The effective hole mass of In8TeSe6S (Cm) depends on the biaxial strain in the (100) plane. The setting at which it reaches 0.260 mₑ, within 0.005 mₑ, is located here by calculations with r2SCAN in the unnamed code. The crystal structures had previously been relaxed with r2SCAN+D3(BJ), and these calculations were made on the relaxed structures. It should be understood that results can be obtained solely at -1.6, -0.8, 0, +0.8 and +1.6 %.

At 0 %, the starting point, the result is 0.235 mₑ.
The result lies below the target. To establish which way to move, a second run is made at -1.6 %, yielding 0.285 mₑ.
A linear estimate from the last two results places the target near -0.80 %. The run is therefore made at -0.8 %, the closest setting available, and yields 0.261 mₑ.
This value lies within the tolerance, so no further runs are needed.